# Finding the pressure that gives SmHfSi (I4/mmm) a chosen lattice parameter a

At which pressure does the lattice parameter a of SmHfSi (I4/mmm) come to 4.1542 Å, within 0.0040 Å? The following runs with PBE in the unnamed plane-wave code settle this. Runs are limited to 0, 2, 3 and 4 GPa, and no other setting can be chosen.

The search begins with a run at 2 GPa, which gives 4.1718 Å. So far the result is too high, and pressure usually shortens the lattice parameters. The search therefore moves to 3 GPa, on the side that corrects this, and obtains 4.1528 Å.

With that, the target is reached within the tolerance and the workflow stops. Exactly 4.1542 Å would correspond to about 2.93 GPa, interpolated between the runs.